Which biaxial strain in the (0001) plane brings the band gap of MgCdTe2 (P3m1) to 1.327 eV? We accept anything within 0.002 eV. To find out, we run PBEsol in GPAW. There are runs at -1.6, -0.8, 0, +0.8 and +1.6 %. Those are the only settings we can use.

At 0 %, the first run gives 1.306 eV. The value is below the target. We do not yet know the direction, so the next run is at +0.8 %. That gives 1.280 eV. From a straight line through the last two runs, the target sits at roughly -0.65 %. Running at -0.8 %, the closest option, gives 1.322 eV. The trend is right. We just need more of it, so we run at -1.6 %. That gives 1.327 eV. This is close enough to 1.327 eV. We are done, after four runs.